The aim is to find, among 10 crystals of space group Amm2, a crystal whose effective electron mass is within 0.040 mₑ of 0.560 mₑ. Each candidate is calculated in turn with PBEsol in VASP 6.6.1. From earlier calculations, the candidates have the following minimum direct gaps.

```
candidate   minimum direct gap (eV)
Sc2AlIn3N6                     1.60
CaZn3O4                        1.19
ZnBe3O4                        3.53
TlSn2SbO6                      1.30
CsRbAg4I6                      2.16
KHf2AsO6                       3.71
Al2Ga2AsP3                     1.32
Sr2ZrGeO6                      2.70
AlGa2In3N6                     1.16
Ca2TiSnO6                      3.52
```

For crystals of space group Amm2, earlier results indicate that the effective electron mass is mostly larger where the minimum direct gap is larger. This guides the choice.

First, CaZn3O4 is calculated, giving 0.227 mₑ. Being too low, the result calls for a larger minimum direct gap. Sr2ZrGeO6, with 2.70 eV, gives 0.350 mₑ. Too low. The next candidate has a larger minimum direct gap: ZnBe3O4, at 3.53 eV, gives 0.463 mₑ. A straight line through the last two results puts the target at a minimum direct gap of about 4.24 eV. Of those left, KHf2AsO6 (3.71 eV) comes nearest and gives 1.147 mₑ. The search stopped without a match. A minimum direct gap between 3.53 eV and 3.71 eV would be expected from the results and the guiding rule, but no candidate left to try falls in that range. The value closest to it was 0.463 mₑ, obtained for ZnBe3O4.